Target: a density of 12.5 g/cm³, within 0.4 g/cm³. Candidates: 12 crystals that contain carbon. Each is calculated in turn with LDA in GPAW 26.7.0.

Each candidate's mean atomic mass, known beforehand, is given below.

```
candidate	mean atomic mass (u)
TiC (P6_3mc)	29.94
WSiC2 (P6_3mc)	58.99
Hf2BC (R-3m)	94.95
Ta3Si3Ge5C (P3m1)	83.52
LiC12 (P6/mmm)	11.62
Si4GeC (C222_1)	32.83
TaMoC2 (P-3m1)	75.23
AgCSN (P6_3mc)	41.49
Mo3Si5C8 (P3m1)	32.77
Na2PtC2 (P-3m1)	53.02
Ta3C2 (P-3m1)	113.37
Si2CO6 (C2)	18.24
```

Earlier results for crystals that contain carbon show that those with a higher mean atomic mass mostly have a higher density. This guides the choice of candidate.

1. For TaMoC2, the first candidate, the density comes out as 11.7 g/cm³.
2. The result falls short of the target, so a crystal with a higher mean atomic mass follows. Ta3Si3Ge5C, with 83.52 u, gives 7.2 g/cm³.
3. Ta3Si3Ge5C breaks the rule of thumb by moving away from the target. The mean atomic mass is not the only factor. The search continues from here. Since the value is too low, Ta3C2 is tried next for its higher mean atomic mass of 113.37 u. It gives 15.2 g/cm³.
4. Linear estimate: a mean atomic mass of about 103.30 u. Nearest remaining candidate: Hf2BC, at 94.95 u. Result: 12.4 g/cm³.

A match. Search finished after four runs.